# Finding a given formation energy among crystals that contain cadmium

The question is which of 14 crystals that contain cadmium has a formation energy of -0.31 eV/atom, within 0.06 eV/atom. The formation energy is calculated with LDA in CP2K, one candidate at a time.

The table below lists the volume per atom for each candidate, taken from earlier calculations.

| candidate | structure | volume per atom (Å³) |
|---|---|---|
| CaZn2CdO4 | P3m1 | 13.81 |
| MgZn2CdSe4 | Cm | 24.18 |
| MgCd2S3 | Imm2 | 23.72 |
| CdAgPO4 | Cmcm | 12.00 |
| MgZn2CdTe4 | Pm | 30.20 |
| Cd4Te2SeS | Pmm2 | 29.56 |
| Cd4TeSeS2 | Pmm2 | 27.26 |
| KCdSb | P6_3mc | 36.60 |
| Cd4TeSe3 | Cm | 28.98 |
| CdAsP | I2_12_12_1 | 22.62 |
| Cd5HgS6 | P3m1 | 24.49 |
| Zn3Cd2S5 | R3m | 20.84 |
| Cd4SnTe4Se | R3m | 26.29 |
| Cd2Hg2SeS3 | P3m1 | 25.40 |

The choice is guided by earlier results for crystals that contain cadmium, in which the volume per atom and the formation energy mostly rise together. The first candidate is Cd2Hg2SeS3, with a calculated formation energy of -0.44 eV/atom. As the result is too low, the search moves to a larger volume per atom and takes Cd4TeSeS2 (27.26 Å³), which comes out at -0.54 eV/atom. With Cd4TeSeS2 the value went the wrong way, despite what the volume per atom suggested, so more than the volume per atom is at work here. Further candidates follow. As the result is too low, the search moves to a larger volume per atom and takes MgZn2CdTe4 (30.20 Å³), which comes out at -0.48 eV/atom. The value is too low, which points to a larger volume per atom. The next choice, KCdSb at 36.60 Å³, yields -0.30 eV/atom. The result lies within the allowed deviation from the target, and this crystal ends the search.